This report covers a search for the strain along [001] under uniaxial stress that gives Ca3Al2N4 (C2/c) a band gap of 4.040 eV within 0.009 eV, based on HSE06@PBE calculations in GPAW. All structures were first relaxed with PBE and then used as input. Only -2, -1, 0, +1 and +2 % are available as settings for the runs.

At +2 %, the first calculation yields 4.078 eV.

With 0 %, the next run gives 3.996 eV. This follows from the first run, which used the outermost setting and returned a value that was too high, so only one side of the range was left to search.

A straight line through the two latest points meets the target near +1.1 %, so +1 % is chosen. Result: 4.040 eV.

This agrees with the target within tolerance, which ends the search.